For B2PN (Pmm2) we search for the pressure that gives a minimum direct gap of 1.387 eV within 0.007 eV. Each run is an LDA calculation in GPAW 26.7.0. Before these calculations, all structures had been relaxed with rev-vdW-DF2. Only 0, 0.5, 1 and 1.5 GPa are available as settings for a run.

We start at 1.5 GPa and get 1.373 eV. The first run sat at one end of the available range and came out too low, so only settings on one side remain. The next run uses 1 GPa and gives 1.407 eV. We stop here with no setting that works. The results for 1 GPa and 1.5 GPa lie on either side of 1.387 eV, and these two settings are next to each other, so there is nothing in between to try. Neither is within the tolerance. The closest is 1.5 GPa, giving 1.373 eV, and a straight line between the two results crosses the target at about 1.29 GPa.